**Selecting a crystal with a target effective hole mass from crystals of space group P4/mmm that contain oxygen**

Among 11 crystals of space group P4/mmm that contain oxygen, the aim was to find one with an effective hole mass of 0.348 mₑ within 0.060 mₑ. The effective hole mass was calculated for one candidate at a time with r2SCAN in VASP 6.6.1. The table below gives the minimum direct gap for each candidate, as obtained in previous calculations.

```
candidate   minimum direct gap (eV)
KYTi2O6                       2.525
HfTi2Pb3O9                    1.957
BaPbO2                        0.936
KYSn2O6                       3.107
Cs2CaV4O12                    2.823
BaTiAl2O6                     1.050
KScTi2O6                      2.296
Sr3HfSn2O9                    3.147
Zr3SnPb2O9                    2.542
BaTaNO2                       0.715
SrMgO2                        2.620
```

Earlier results for crystals of space group P4/mmm that contain oxygen showed that those with a larger minimum direct gap mostly had a larger effective hole mass. This guided the choice of candidates.

A first calculation for BaTiAl2O6 yielded an effective hole mass of 1.890 mₑ.

The next candidate, BaTaNO2, was chosen for its smaller minimum direct gap of 0.715 eV, because the previous value was too high. It gave 0.313 mₑ.

This crystal met the requirement, and the search ended after two runs.